### Search over pressure for a prescribed lattice parameter c of GaIn3Se3S (P3m1)

This section describes a search for the pressure at which the calculated lattice parameter c of GaIn3Se3S (P3m1) equals 15.2341 Å within 0.0500 Å. All runs used PBE+D3(BJ) as implemented in VASP 6.6.1. Runs are available at 0, 2, 4 and 8 GPa and at no other settings.

At 0 GPa, the calculated value is 16.3272 Å. Given that pressure usually shortens the lattice parameters, and that the value found so far is too high, the search continues at 4 GPa. The result there is 15.5643 Å.

The previous step fell short of the target while moving the right way. The next setting, 8 GPa, gives 15.2425 Å. As this falls within the tolerance, the search stops, having taken three runs in total.

For completeness, the calculations are collected in the following table in chronological order.

```
pressure (GPa)    c (Å)
0               16.3272
4               15.5643
8               15.2425
```